## Finding a target formation energy among crystals that contain titanium

Question for this entry: which of the 12 crystals that contain titanium reaches a formation energy of -0.4432 eV/atom (within 0.0700 eV/atom)? Each candidate gets its own PET-MAD-S 1.6 calculation in UPET 0.3.1.

Earlier calculations give the following mean nearest-neighbour distances for the candidates:

```
candidate  structure  mean nearest-neighbour distance (Å)
ZrTi3N4         C2/m                               2.1175
TiTaAl4         Amm2                               2.7170
Ti4InSnC2      P-6m2                               2.3460
Zr2TiN      P6_3/mmc                               2.4807
Ti4Si3C         Fmmm                               2.4962
MgTi            R-3m                               2.9171
HfTi4NbC6       P3m1                               2.1995
Ti5CN4          R-3m                               2.1206
HfTi3N4       P4/mmm                               2.1041
Ti2TaNbN4       Cmmm                               2.1454
TiTa2Si6        C222                               2.5474
Ti2GaC      P6_3/mmc                               2.2880
```

From what I have seen before for crystals that contain titanium, the mean nearest-neighbour distance and the formation energy tend to rise together. I pick candidates on that basis.

1. The first candidate is ZrTi3N4, and its formation energy comes out as -1.9478 eV/atom.
2. That falls short, so I went to a larger mean nearest-neighbour distance with TiTaAl4 (2.7170 Å): -0.3875 eV/atom.

That matches -0.4432 eV/atom within tolerance, so I have my crystal.